# Target change in volume per atom for BaSrZrTiO6 (Pmmm) through adjustment of the pressure

For BaSrZrTiO6 (Pmmm), we search for the pressure that brings the change in volume per atom to −4.1 % within 0.1 %. Each run is a rigid-ion Morse calculation in LAMMPS. Only the settings 2, 4, 6 and 8 GPa can be computed, and the search is restricted to these values.

The search begins at 6 GPa, with a result of −3.2 %. Since the result is too high and the direction is not yet known, a second run follows at 8 GPa, giving −4.1 %. The result lies within the tolerance, which completes the search after two runs.